**Crystals of two elements screened for elastic constant C12**

The search looks among 14 crystals of two elements for one with an elastic constant C12 of 35 GPa ± 5 GPa. Candidates are calculated one by one with PBE+D3(BJ) in VASP. Values of volume per atom from earlier calculations are available for all candidates and are shown in the following table.

```
candidate	structure	volume per atom (Å³)
GaSe	P-6m2	24.4
SnO2	P6_3mc	13.3
SnS2	P6_3mc	22.6
Sb2Se	P4/nmm	25.4
MgI2	CdI2 type	33.5
MnCl2	P4_2/nmc	25.6
GaN	zinc blende	11.5
In2Se3	R-3m	24.9
CdO	zinc blende	16.7
CdBr2	R-3m	29.0
SnO	P4/nmm	17.5
LaH2	fluorite	14.6
GeO2	P4_2/mnm	9.6
TiTe2	CdI2 type	25.1
```

For crystals of two elements, earlier results indicate that the elastic constant C12 is mostly lower where the volume per atom is larger. The choice of candidates follows this trend.

We start with MnCl2: 8 GPa.

To bring the value up, SnS2 is chosen for its smaller volume per atom of 22.6 Å³. It yields 33 GPa.

This crystal fits the requirement within the tolerance, which completes the search after two runs.